# Finding the pressure that gives WTeO6 (P4/mmm) a wanted density

Question: at what pressure is the density of WTeO6 (P4/mmm) equal to 6.207 g/cm³, within 0.030 g/cm³? Method: SevenNet-0 calculations with SevenNet. The choice is limited to 0, 5, 10 and 15 GPa, the only settings at which runs can be made.

The first run, at 10 GPa, gives 6.268 g/cm³. Because pressure raises the density, a value that is too high points to 5 GPa. That run gives 6.126 g/cm³. No setting hits the target. The neighbours 5 GPa and 10 GPa give results on either side of 6.207 g/cm³, but neither is within the tolerance. The closer one is 10 GPa, with 6.268 g/cm³. A straight line between the two reaches 6.207 g/cm³ at about 7.9 GPa.